Screening crystals that contain vanadium for a chosen elastic constant C11

Target: an elastic constant C11 of 674.37 GPa, with a tolerance of 10.00 GPa, from a pool of 11 crystals that contain vanadium. We calculate candidates one by one with HSE06 in the unnamed code.

For each candidate, the mean nearest-neighbour distance is already known from earlier calculations, as listed here.

```
candidate  structure  mean nearest-neighbour distance (Å)
VMo7          P4/mmm                                2.693
V2FeMo       Heusler                                2.546
TaV2N3           R32                                2.087
VMo3           Fm-3m                                2.677
VRuGe          P-6m2                                2.518
V2Al          I4/mmm                                2.548
Nb2VC3         P-3m1                                2.158
HfV3C4         Pm-3m                                2.130
V2CrFe       Heusler                                2.470
Nb2V          I4/mmm                                2.715
NbVMo2        P4/mmm                                2.709
```

In earlier results for crystals that contain vanadium, the elastic constant C11 was mostly lower where the mean nearest-neighbour distance was larger. This tells us which candidate to try next. We start with HfV3C4: 633.27 GPa. The result falls short, so we pick TaV2N3, whose mean nearest-neighbour distance is smaller at 2.087 Å. We get 675.08 GPa. The search stops with this crystal, since it is the one we were looking for.